# NbB2 (P6/mmm): finding the strain along [0001] under uniaxial stress that gives a chosen transverse strain

The question is which strain along [0001] under uniaxial stress gives NbB2 (P6/mmm) a transverse strain of -0.566 %, to within 0.060 %. I answered it with SevenNet-l3i5 calculations in SevenNet. Runs are only available at -2, -1, +1 and +2 %.

I started at -2 % and got 0.590 %. So far the result is too high. Because a crystal that is stretched in one direction usually shrinks across it, the setting moves to +1 %, which gives -0.288 %.

A linear estimate from the last two runs points to about +1.9 %, so I ran the nearest setting, +2 %: -0.571 %. That meets the target of -0.566 % within the tolerance, so no further runs are needed.